**Screening crystals of space group P3m1 by effective hole mass**

For 13 crystals of space group P3m1, an effective hole mass of 0.970 mₑ is sought, within 0.040 mₑ. One candidate at a time is calculated, using rev-vdW-DF2 in CP2K. The band gap of each candidate is known from earlier calculations. The values are listed below.

| candidate | band gap (eV) |
|---|---|
| Zn2Cd2SeS3 | 0.9 |
| Cd2Pb2SeS3 | 1.1 |
| Mo2Te3Se | 0.6 |
| ZnCd3Te4 | 0.4 |
| K2Pb2SbP | 0.4 |
| Zr3Hf2Se3S7 | 0.4 |
| K2Sn2SbP | 0.3 |
| AlBN2 | 0.5 |
| Al4Se3S | 1.2 |
| SrAlGeH | 0.7 |
| AlGaIn2Te4 | 0.4 |
| CaAlSiH | 0.4 |
| Cd5PbSe3S3 | 0.8 |

Among crystals of space group P3m1, a larger band gap has mostly been found together with a larger effective hole mass. The choice of candidates is guided by this.

1. First, SrAlGeH is calculated. The result is 1.170 mₑ.
2. Too high a value is found. Next comes Mo2Te3Se, whose band gap is smaller, at 0.6 eV. The result is 1.692 mₑ.
3. The result for Mo2Te3Se does not follow the rule of thumb. It is further from the target. More than the band gap must matter. The search continues. Since the value is too high, the search moves to a smaller band gap: K2Sn2SbP (0.3 eV), giving 0.266 mₑ.
4. This is too low. So a crystal with a larger band gap is taken next: AlBN2, with 0.5 eV. It gives 0.945 mₑ.

This is the crystal that was looked for, and the search ends.